The aim is to find the biaxial strain in the (001) plane at which Ge2SiN4 (P2_1/m) reaches a mean nearest-neighbour distance of 1.7831 Å, to within 0.0005 Å. We use r2SCAN calculations, run in VASP. We can only run the calculation at 0, +0.5, +1 and +1.5 %.

We start at 0 %, which gives 1.7741 Å. The value so far is too low. Since stretching a crystal usually moves its atoms apart, the next setting to try is +0.5 %, which gave 1.7773 Å. A straight line through the last two runs reaches the target at about +1.41 %. The nearest available setting is +1.5 %, which gives 1.7832 Å. This is close enough to the target of 1.7831 Å, and the search ends after three runs.